## Finding the strain along [110] under uniaxial stress that sets the phonon-limited electron mobility at 300 K of AlSb (zinc blende)

For AlSb (zinc blende), the strain along [110] under uniaxial stress is changed until the phonon-limited electron mobility at 300 K is 229 cm²/(V s), within 9 cm²/(V s). All runs are done with PBEsol in Quantum ESPRESSO 7.5. Mobilities combine HSE06 bands (VASP) with GGA electron–phonon couplings (Quantum ESPRESSO). Only the values -3, -1.5, 0, +1.5 and +3 % can be sampled in the calculations.

The first run, at -3 %, gives 405 cm²/(V s). Run one used the outermost setting, and the value came out too high. The remaining settings are all on one side. The search moved to -1.5 %. This run gave 385 cm²/(V s). The direction was right, but the step was too small. A run further on, at +1.5 %, gives 327 cm²/(V s). The last step went the right way but not far enough. The next run is at +3 %, further on, and gives 231 cm²/(V s). This is within the tolerance of the target. The search ends here.